The question was which of these 9 crystals of two elements reaches a density of states near the Fermi level of 0.224 states/eV per atom, give or take 0.030 states/eV per atom. I worked through them one by one with PW91 in FLEUR. Before these calculations I had relaxed the crystal structures with r2SCAN.

The table below gives the mean atomic mass of each candidate, known before the search.

| candidate | structure | mean atomic mass (u) |
|---|---|---|
| SrB2 | P6/mmm | 36 |
| SrSi2 | P6/mmm | 48 |
| TiGe2 | Immm | 64 |
| TiMo7 | P2/m | 90 |
| Li3Ga2 | R-3m | 32 |
| RuMo | P-3m1 | 99 |
| PtMo | P-3m1 | 146 |
| Ta3Ge5 | P4/mmm | 113 |
| GePb | zinc blende | 140 |

For crystals of two elements, previous results suggest that a higher mean atomic mass tends to mean a higher density of states near the Fermi level, and I picked candidates accordingly. The first candidate was PtMo. Its density of states near the Fermi level is 1.073 states/eV per atom. The result exceeded the target, and a candidate with a lower mean atomic mass was chosen, Li3Ga2 at 32 u. This gave 0.183 states/eV per atom. The last two points, on a straight line, suggest a mean atomic mass of about 37 u. Among those left, SrB2 is nearest with 36 u. It came out at 0.491 states/eV per atom. After three runs, I have to stop the search without a match. Going by the results so far and the rule I used to pick candidates, the crystal we want should have a mean atomic mass between 32 u and 36 u, but none of the candidates I haven't tried yet falls in that range. The closest I got was Li3Ga2's, at 0.183 states/eV per atom.